Using PBE+D3 in SIESTA, we search for the biaxial strain in the (0001) plane that brings the in-plane stress of GaIn4As2P3 (R3m) to −1.7 GPa, accepting any result within 0.3 GPa. The available settings are -2.4, -1.2, +1.2 and +2.4 %, and any answer must come from this list.

A first run at +2.4 % yields 2.7 GPa. Our current value was too high. Physics helps here: more stretching needs more tensile stress. That fixes the side of the next setting, +1.2 %, and the run there gave 1.4 GPa. Taking a straight line through the last two runs, we expect the target near −1.7 %. The run at −1.2 %, the nearest setting available, gives −1.5 GPa. This result is inside the tolerance, so the search is complete.